The aim is to find the share of Se replaced by Te at which GeSe (single layer) has an ionisation energy of 4.51 eV, within 0.03 eV. The runs use PBE in VASP. Calculations are available only at 0, 25, 50, 75 and 100 %.

The search starts at 0 %. This gives 4.57 eV. A result that is too high at an extreme setting leaves settings on one side only. The search therefore continued with 50 %. This run gave 4.35 eV. A straight line through the last two runs reaches the target at about 14 %. The nearest available setting is 25 %. It gives 4.42 eV. Neither 0 % nor 25 % gives a result within the tolerance, although the target of 4.51 eV lies between them. They are neighbouring settings. The closer value, 4.57 eV, belongs to 0 %. A straight line between the two results reaches the target at about 10 %.